Using the unnamed code and PBE, we sought the pressure at which the shortest interatomic distance of PbS (rock salt) comes to 2.984 Å, with a tolerance of 0.006 Å. The calculations are limited to 0, 0.9, 4.5, 9 and 22.5 GPa.

The first run, at 22.5 GPa, gives 2.763 Å.
The current value is too low. Pressure usually brings the atoms closer together, so 9 GPa is the next choice, and it gives 2.877 Å.
A straight line through the last two runs reaches the target near -3.67 GPa. The nearest available setting, 0 GPa, gives 3.004 Å.
A linear estimate from the last two runs puts the target at about 1.42 GPa, so we run the closest setting, 0.9 GPa, and get 2.988 Å.
This lies close enough to the target of 2.984 Å, and the search is complete after four runs.